# Selection of a crystal with a required ionisation energy from films with (101) faces

The aim is to identify, among 9 films with (101) faces, one whose ionisation energy equals 4.6 eV within 0.1 eV. Each candidate is calculated separately in the unnamed plane-wave code using PBEsol. The following table lists the mean nearest-neighbour distance of the candidates, taken from previous calculations.

| candidate | crystal structure | film | mean nearest-neighbour distance (Å) |
|---|---|---|---|
| SiO2(101) | P4_12_12 | 12.3 Å | 1.622 |
| CaMoO4(101) | I4_1/a | 14.2 Å | 1.869 |
| Sr3Al2O6(101) | I4/mmm | 7.4 Å | 2.011 |
| Zr5S2O8(101) | – | 15 Å, S at the surface | 2.163 |
| HfO2(101) | P4_2/nmc | 5.8 Å | 2.084 |
| SrAlGaSe4(101) | P4/nbm | 9.6 Å | 2.450 |
| LiCuS(101) | P4_2/mmc | 9.5 Å | 2.317 |
| TiO2(101) | I4_1/amd | 7.0 Å | 1.848 |
| Bi2TeO2(101) | I4/mmm | 3.8 Å | 2.307 |

Previous results for films with (101) faces suggest that the ionisation energy is mostly lower when the mean nearest-neighbour distance is larger, and the candidates are chosen accordingly.

The first candidate is LiCuS(101), whose ionisation energy comes out as 3.5 eV. This lies below the target. With its smaller mean nearest-neighbour distance of 2.163 Å, Zr5S2O8(101) is calculated next and gives 7.1 eV. Linear estimation from the two latest results points to a mean nearest-neighbour distance near 2.270 Å. The remaining candidate closest to this is Bi2TeO2(101) (2.307 Å), for which the result is 4.6 eV. This crystal therefore meets the target of 4.6 eV within the tolerance and is the one sought.